The Fermi velocity of ZrNbCN (P4/mmm) is calculated at several values of biaxial strain in the (001) plane with PBEsol in VASP, until it reaches 7.76 ×10⁵ m/s to within 0.01 ×10⁵ m/s. Calculations are available only at 0, +1.2, +2.4 and +3.6 %.

The initial calculation, at 0 %, returns 7.89 ×10⁵ m/s.

A value above the target from the first run, taken at an end of the range, leaves only one direction open. Next in that direction is +2.4 %, with a result of 7.76 ×10⁵ m/s.

That is close enough to the target of 7.76 ×10⁵ m/s, and the search stops after two runs.